# Minimum direct gap of MgZn3Te4 (Amm2) and the biaxial strain in the (001) plane required for a given value

Which biaxial strain in the (001) plane gives MgZn3Te4 (Amm2) a minimum direct gap of 1.151 eV, to a tolerance of 0.002 eV? Runs with rev-vdW-DF2 in VASP settle the question. Structural relaxation had been carried out earlier with r2SCAN. The settings open to calculation are restricted to -0.75, 0, +0.75 and +1.5 %.

The first calculation, at +0.75 %, yields 1.097 eV.
This is too low, and a single run cannot show which way to move, so a second run is made at 0 %. It gives 1.145 eV.
Further along in the same direction, at −0.75 %, the result is 1.150 eV.
The result meets the target within the tolerance, and the search stops here, after three runs.